We look for an effective hole mass of 1.17 mₑ, within 0.07 mₑ, among 10 crystals of three elements, calculating one candidate at a time with SCAN in GPAW 26.7.0. Before these calculations, the structures had been relaxed with a different method, r2SCAN.

Earlier calculations give the minimum direct gap of each candidate:

<table>
<tr><th>candidate</th><th>minimum direct gap (eV)</th></tr>
<tr><td>Si3SnO8 (P3m1)</td><td>3.883</td></tr>
<tr><td>YAlO3 (cubic perovskite)</td><td>3.989</td></tr>
<tr><td>ZnPbS2 (P-4m2)</td><td>1.832</td></tr>
<tr><td>LuGaO3 (P6_3/mmc)</td><td>3.173</td></tr>
<tr><td>CsSnI3 (cubic perovskite)</td><td>0.449</td></tr>
<tr><td>PbTiO3 (cubic perovskite)</td><td>2.019</td></tr>
<tr><td>YTaO4 (Cmmm)</td><td>3.178</td></tr>
<tr><td>KBrO3 (R3m)</td><td>4.058</td></tr>
<tr><td>GaAlN2 (P3m1)</td><td>3.463</td></tr>
<tr><td>Hf2SnO6 (P-3m1)</td><td>3.638</td></tr>
</table>

We can use a trend from earlier results: in crystals of three elements, a larger minimum direct gap usually comes with a larger effective hole mass.

Starting with PbTiO3, we get an effective hole mass of 0.44 mₑ. That is too low, so the next crystal should have a larger minimum direct gap: LuGaO3, with 3.173 eV. It gives 1.18 mₑ. So this is the crystal we wanted, found after two runs.